Among 12 films that contain nitrogen, we searched for one with a minimum direct gap of 2.43 eV to within 0.09 eV. Each candidate was calculated in turn with PBE as implemented in VASP 6.6.1. The mean nearest-neighbour distance of each candidate is known from earlier calculations and is listed below.

```
candidate         crystal structure                     film  mean nearest-neighbour distance (Å)
YScN2(100)                   P4/nmm                    6.7 Å                               2.1606
YSc2N3(010)                    Immm                    9.4 Å                               2.2370
ScAlGaN3(001)                     –  13 Å, Ga at the surface                               2.0275
GaAl3N4(11-20)                 P3m1                    6.3 Å                               1.8402
ZrSiN2O(010)                     Cc                    5.7 Å                               1.7146
Ca3BN3(110)                  P4/mmm                    5.1 Å                               1.8806
Sc2Al2InN5(110)                C2/m                   11.7 Å                               2.0084
Ba3BiN(10-10)              P6_3/mmc                    6.7 Å                               2.8845
InN(11-20)                 wurtzite                    7.1 Å                               2.1229
ScAl2InN4(11-20)               R-3m                    6.2 Å                               1.9562
AlGa2N3(010)                   Imm2                   19.1 Å                               1.9107
AlGa2P2N(010)                    Cm                    5.5 Å                               2.0562
```

Earlier results for films that contain nitrogen show that those with a larger mean nearest-neighbour distance mostly have a smaller minimum direct gap. This trend guides the choice of candidates. AlGa2N3(010) was calculated first and gave a minimum direct gap of 2.09 eV. The value was too low. The next candidate, GaAl3N4(11-20), has a smaller mean nearest-neighbour distance of 1.8402 Å, and it gave 2.42 eV. It is therefore the crystal that was looked for. The search required two runs.